Picking out one of the crystals that contain indium by its volume per atom

Out of 13 crystals that contain indium, which one has a volume per atom of 14.2 Å³ within 1.0 Å³? Candidates are calculated one at a time with PBE in the unnamed plane-wave code to answer this. The table below gives the mean atomic mass of each candidate, which is already available.

```
candidate  structure  mean atomic mass (u)
GaIn4Sb5         R3m                   114
ScGaInN3        I4mm                    45
YSc5In2N8        R3m                    41
ScAlIn2O6         R3                    40
AlInAsP           Pm                    62
GaInAsP         P3m1                    73
InAlN2          R-3m                    42
InAlN2          P3m1                    42
LaInPt         P-62m                   150
CsInCl3        Fm-3m                    71
AlIn3N4           Pm                    53
Ga3InO6          R-3                    42
Lu3InS4        Pm-3m                    96
```

For crystals that contain indium, earlier results show that the volume per atom is mostly larger where the mean atomic mass is higher, so the search follows that trend. First up is AlInAsP, with a result of 24.8 Å³. As the result lies above the target, the search continues with ScAlIn2O6, where the mean atomic mass is lower at 40 u, and obtains 11.7 Å³. From a straight line through the last two points, the target should lie at a mean atomic mass of around 44 u. ScGaInN3, at 45 u, is the closest of those left and gives 12.1 Å³. As the result lies below the target, the search continues with AlIn3N4, where the mean atomic mass is higher at 53 u, and obtains 14.5 Å³. The result for AlIn3N4 is 14.5 Å³, close enough to 14.2 Å³, so the search stops there after four runs.